### Crystals of space group Ima2 that contain sulfur screened for a target mean nearest-neighbour distance

Task: among 9 crystals of space group Ima2 that contain sulfur, find one with a mean nearest-neighbour distance of 2.41 Å ± 0.01 Å. Candidates are calculated one by one with MACE-MPA-0 in MACE 0.3.16.

The mean atomic mass, already known, is listed for each candidate:

| candidate | mean atomic mass (u) |
|---|---|
| Zn2SeS | 60 |
| MgZn2HgSe2S2 | 72 |
| CdZnS2 | 60 |
| TiCrCuS4 | 42 |
| Sn2TeS3 | 77 |
| GaBSO2 | 29 |
| Hf2TeS3 | 97 |
| Mo2TeS3 | 69 |
| Ge2TeS3 | 62 |

Among crystals of space group Ima2 that contain sulfur, earlier results indicate that a higher mean atomic mass mostly goes with a larger mean nearest-neighbour distance. The choice of candidates was guided by this.

1. The first candidate is TiCrCuS4. Its mean nearest-neighbour distance comes out as 2.31 Å.
2. Too low. Next is CdZnS2, whose mean atomic mass is higher (60 u). Result: 2.41 Å.

The crystal sought is therefore this one. No further candidates were examined.